The goal is a band gap of 4.65 eV, to within 0.10 eV, among 8 crystals that contain magnesium. Candidates are calculated one after another with HSE06@PBE in GPAW. All crystal structures had been relaxed with PBEsol before these calculations.

Already available for every candidate is its mean atomic mass:

```
candidate,structure,mean atomic mass (u)
MgZn2SnO4,P1,42.2
Mg3HgSe2S2,Cmm2,61.9
MgZnPb3Te5,Cm,134.9
MgPbTeSe,R3m,109.5
Mg2SnO4,Pbam,33.0
Mg3CdTeS3,P3m1,51.1
MgCdF4,Cmmm,35.5
MgZn2Se3,Imm2,65.3
```

Earlier results for crystals that contain magnesium show that those with a higher mean atomic mass mostly have a smaller band gap. This guides the choice of candidates.

1. We start with Mg3HgSe2S2 and obtain 2.48 eV.
2. Below the target. Next is Mg2SnO4, whose mean atomic mass is lower at 33.0 u, with a result of 4.58 eV.

This crystal is the one sought, and the search ends here.